Locating a wanted electron affinity among films that contain cadmium

To find an electron affinity of 4.51 eV, within 0.04 eV, among 10 films that contain cadmium, we evaluate the candidates one at a time with PBE in VASP.

The following table reports the mean nearest-neighbour distance of each candidate as known from earlier calculations.

```json
[
  {"candidate": "ZnCdTeSe(11-20)", "crystal structure": "P3m1", "film": "6.5 Å", "mean nearest-neighbour distance (Å)": 2.54},
  {"candidate": "Cd2TeSe(11-20)", "crystal structure": "P3m1", "film": "4.5 Å", "mean nearest-neighbour distance (Å)": 2.66},
  {"candidate": "MgCdSe2(10-10)", "crystal structure": "P6_3mc", "film": "7.5 Å", "mean nearest-neighbour distance (Å)": 2.54},
  {"candidate": "MgZnCd2Te4(010)", "crystal structure": "Cm", "film": "4.6 Å", "mean nearest-neighbour distance (Å)": 2.69},
  {"candidate": "Zn3Cd2SeS4(11-20)", "crystal structure": "R3m", "film": "8.0 Å", "mean nearest-neighbour distance (Å)": 2.38},
  {"candidate": "Cd4HgS5(11-20)", "crystal structure": "R3m", "film": "6.3 Å", "mean nearest-neighbour distance (Å)": 2.51},
  {"candidate": "MgZn2CdO4(11-20)", "crystal structure": "P3m1", "film": "8.4 Å", "mean nearest-neighbour distance (Å)": 1.98},
  {"candidate": "ZnCdHgS3(11-20)", "crystal structure": "P3m1", "film": "8.2 Å", "mean nearest-neighbour distance (Å)": 2.41},
  {"candidate": "MgZn2CdTe4(010)", "crystal structure": "Cm", "film": "11.2 Å", "mean nearest-neighbour distance (Å)": 2.69},
  {"candidate": "CdHgSeS(11-20)", "crystal structure": "R3m", "film": "6.5 Å", "mean nearest-neighbour distance (Å)": 2.56}
]
```

Among films that contain cadmium, a larger mean nearest-neighbour distance mostly goes with a smaller electron affinity, as earlier results show. The search uses this to pick candidates.

1. A calculation for Cd4HgS5(11-20), the first candidate, yields 4.31 eV.
2. The value lies below the target, and ZnCdHgS3(11-20), with a smaller mean nearest-neighbour distance of 2.41 Å, comes next. The calculation yields 4.48 eV.

The search ends with ZnCdHgS3(11-20), whose value of 4.48 eV meets the target after two runs.